The question was at which biaxial strain in the (001) plane the band gap of MgZnS2 (Cm) reached 2.592 eV, within 0.010 eV. We answered it with PBEsol calculations in Quantum ESPRESSO. The available settings were -1.2, 0, +1.2 and +2.4 %. No others could be used.

The first run was at 0 %. It gave 2.727 eV. This was too high. With one run only, the direction was unknown. A run at −1.2 % gave 2.740 eV. The step led away from the target. On the other side, at +1.2 %, we got 2.587 eV. This was within the tolerance. The search stopped.